Which of 11 films with (11-20) faces has an ionisation energy of 6.307 eV, to within 0.090 eV? The ionisation energy is calculated with optB88-vdW in SIESTA, one candidate at a time. It should be borne in mind that the atomic positions and cell shapes come from a prior relaxation with PBE. For each candidate the band gap has been calculated before, and the values are listed in the table.

```
candidate        crystal structure   film  band gap (eV)
GaInAs2(11-20)                P3m1  4.2 Å           1.78
LiGaSe2(11-20)                 R3m  4.1 Å           2.65
Ga2SbAs(11-20)                 R3m  4.2 Å           1.23
ZrSiC2(11-20)               P6_3mc  8.3 Å           0.98
SrZn2As2(11-20)              P-3m1  8.5 Å           0.92
Sb(11-20)                     R-3m  6.6 Å           0.39
LiScS2(11-20)                 R-3m  3.7 Å           2.87
ZnSiN2(11-20)                  R3m  6.1 Å           1.49
Al2Ga3P5(11-20)                R3m  5.8 Å           0.59
AlCuO2(11-20)             P6_3/mmc  4.3 Å           1.43
Cd2TeSe(11-20)                 R3m  4.5 Å           2.07
```

Previous results for films with (11-20) faces suggest that a larger band gap generally accompanies a higher ionisation energy. The choice of candidate is guided by this.

The first candidate is Al2Ga3P5(11-20), whose ionisation energy comes out at 5.625 eV. To bring the value up, we move to AlCuO2(11-20), whose band gap of 1.43 eV is larger. Its result is 5.046 eV. The value for AlCuO2(11-20) lies further from the target than before. The band gap is evidently not all that counts, and we proceed. Since the value is too low, we choose LiScS2(11-20), with a larger band gap of 2.87 eV, and obtain 6.347 eV. That matches the target of 6.307 eV, so this crystal is the one sought.